**Finding the share of Si replaced by Ge that gives SiO2 (P6_3/mmc) a chosen density**

Calculations with MACE-MPA-0+D3(BJ) in MACE seek the share of Si replaced by Ge at which the density of SiO2 (P6_3/mmc) equals 1.95 g/cm³, within 0.04 g/cm³. Calculations are available only at 0, 25, 50, 75 and 100 %.

At 100 %, the first result is 2.73 g/cm³. A result that is too high at an extreme setting leaves settings on one side only. The search therefore continued with 75 %. This run gave 2.57 g/cm³. The last run came closer without reaching the target. The search continues to 25 %. This yields 2.18 g/cm³. The target is still further on. The next run is made at 0 %. It gives 1.94 g/cm³. The value is within the tolerance of the target, so the search stopped.